Finding the biaxial strain in the (0001) plane that gives Cd8Te3Se5 (P3m1) the wanted mean nearest-neighbour distance

We seek the biaxial strain in the (0001) plane at which Cd8Te3Se5 (P3m1) attains a mean nearest-neighbour distance of 2.706 Å to within 0.001 Å, determining it through PET-OMat-S calculations in UPET. In practice this question can only be addressed at -3, -2, -1 and 0 %, since these are the only settings at which runs are possible.

The search begins at 0 %, where the result is 2.727 Å. The result so far was too high, and since stretching a crystal usually moves its atoms apart, the next run used -1 %, which gave 2.720 Å. On a linear estimate the target lies at about -3.0 %, and at -3 %, the nearest setting available, one obtains 2.706 Å. This value is within the tolerance of the target, so no further runs were needed, and the search was complete after three runs.